In this exercise, we search 10 crystals that contain platinum for one with a density of 13.486 g/cm³, to within 0.300 g/cm³. Each candidate is calculated separately with PET-OMat-S in UPET.

For every candidate, the mean atomic mass is known in advance. Here are the values:

| candidate | mean atomic mass (u) |
|---|---|
| ZnNi3Pt2 (C2/m) | 105 |
| MnFePt2 (P4/mmm) | 125 |
| PdPt3S4 (Fmmm) | 102 |
| NiPtSi3 (P3m1) | 68 |
| Fe2Pd5Pt (P4/mmm) | 105 |
| FeNi7Pt6 (P4/mmm) | 117 |
| Fe5Co6CuPt2 (P4mm) | 78 |
| Co3Pt2Re3 (Amm2) | 141 |
| MnNi9Pt2 (Cmmm) | 81 |
| LaSmPt2Rh2 (Imm2) | 148 |

Among crystals that contain platinum, earlier results show the density mostly rising with the mean atomic mass: a higher mean atomic mass usually means a higher density. This guides the search. First we calculate FeNi7Pt6 and obtain 14.853 g/cm³. Since we are above the target, we move to a lower mean atomic mass and try ZnNi3Pt2, with a mean atomic mass of 105 u. This gives 13.512 g/cm³. That meets the target of 13.486 g/cm³ within the tolerance, so this is the crystal we wanted.